## Screening germanium-doped crystals for a given change in volume per atom

Which of 16 germanium-doped crystals has a change in volume per atom of −0.55 %, within 0.10 %? The change in volume per atom is calculated with PBE+D3(BJ) in the unnamed code, one candidate at a time. Earlier calculations give the distance to the site's neighbours of each candidate. The table lists these values.

```
candidate    crystal structure                                                                defect  mean distance to neighbours (Å)
Sb4Te3Se3                   Pm                                            Ge-doped, cell of 40 atoms                           2.9215
Al4TeSeS2                 P3m1                                            Ge-doped, cell of 32 atoms                           2.5996
SbAs7                       Pm                                            Ge-doped, cell of 32 atoms                           2.5664
Ga2In2Se3S                P3m1    Ge-doped, +1% biaxial strain in the (0001) plane, cell of 32 atoms                           2.6021
Ga8Se7S                     Cm                                            Ge-doped, cell of 32 atoms                           2.5026
Sb2TeSeS                  P2/m                                            Ge-doped, cell of 40 atoms                           2.8606
As2Te3                    C2/m                                            Ge-doped, cell of 30 atoms                           2.8863
InSe                       R3m                                            Ge-doped, cell of 28 atoms                           2.6323
BiSbTe2Se                   Cm                                            Ge-doped, cell of 30 atoms                           2.9608
GaIn3Te2Se2               P3m1                                            Ge-doped, cell of 32 atoms                           2.7406
Ga4Te2SeS                 P3m1                                            Ge-doped, cell of 32 atoms                           2.6182
GaS                       R-3m  Ge-doped, +2.4% biaxial strain in the (0001) plane, cell of 28 atoms                           2.4801
GaIn2Se3                    P1                                            Ge-doped, cell of 36 atoms                           2.5978
As                        Cmce                                            Ge-doped, cell of 24 atoms                           2.5280
Al4Se3S                   P3m1                                            Ge-doped, cell of 32 atoms                           2.4981
AlGaIn2Se3S               P3m1                                            Ge-doped, cell of 32 atoms                           2.5886
```

In earlier results for germanium-doped crystals, the distance to the site's neighbours and the change in volume per atom mostly move in opposite directions. A larger distance to the site's neighbours thus points to a smaller change in volume per atom. This guides the choice.

First comes Ge-doped Sb4Te3Se3. Its result is −1.03 %.

This lies below the target. We therefore try Ge-doped Sb2TeSeS, whose distance to the site's neighbours is smaller, at 2.8606 Å. Its result is −1.60 %.

Ge-doped Sb2TeSeS does not follow the rule of thumb. Its result is further from the target. Other factors besides the distance to the site's neighbours must matter. We go on. Since the result is too low, Ge-doped InSe comes next. Its distance to the site's neighbours of 2.6323 Å is smaller. The calculation gives −0.61 %.

This is the crystal that was sought.